Which of 9 films that contain silicon has a minimum direct gap of 1.5 eV, within 0.1 eV? The minimum direct gap is calculated with PBE in the unnamed code, one candidate at a time. The following table shows the mean nearest-neighbour distance of each candidate. These values come from earlier calculations.

| candidate | crystal structure | film | mean nearest-neighbour distance (Å) |
|---|---|---|---|
| SnSiO4(100) | P-42_1m | 6.8 Å | 1.750 |
| ZnSiO3(100) | C2/m | 19.9 Å | 1.799 |
| Si3PbC4(11-20) | P3m1 | 6.5 Å | 1.813 |
| MgSiP2(110) | I-42d | 16.2 Å | 2.313 |
| SiGe2Pb(010) | Cm | 4.2 Å | 2.488 |
| Cd2SiO4(010) | Pbam | 14.6 Å | 1.937 |
| SiGeO4(010) | P2_1/c | 6.6 Å | 1.772 |
| SiO2(110) | C222_1 | 4.4 Å | 1.638 |
| Si2GeO6(001) | – | 8 Å, Ge at the surface | 1.772 |

Among films that contain silicon, a larger mean nearest-neighbour distance usually goes with a smaller minimum direct gap. The search uses this as a guide. The first calculation is for SiGeO4(010). It yields 2.9 eV. This is above the target. A candidate with a larger mean nearest-neighbour distance should help, and Cd2SiO4(010) has one, at 1.937 Å. Its result is 0.6 eV. A straight line through the last two results puts the target at a mean nearest-neighbour distance of about 1.872 Å. Of the candidates left, Si3PbC4(11-20) comes nearest, at 1.813 Å. It gives 0.4 eV. The result for Si3PbC4(11-20) moved away from the target, against the rule of thumb. So the mean nearest-neighbour distance is not all that counts. The search goes on. A crystal with a smaller mean nearest-neighbour distance was needed after this low value, and ZnSiO3(100), at 1.799 Å, was calculated, giving 1.5 eV. This crystal is the one the search was looking for.